**Search for the biaxial strain in the (0001) plane that gives KCaCO3F (P-6m2) a target strain normal to the plane**

The biaxial strain in the (0001) plane is to be found at which KCaCO3F (P-6m2) has a strain normal to the plane of -0.857 %, within 0.090 %. Calculations are done with PET-MAD-S 1.6 in UPET 0.3.1. Only the settings -2, -1, +1 and +2 % can be used for runs.

At +1 %, the first result is -0.447 %.

So far the result is too high. It is known that a crystal that is stretched in a plane usually gets thinner across it. The next setting was therefore +2 %, which gave -0.827 %.

This is close enough to the target. The search was completed in two runs.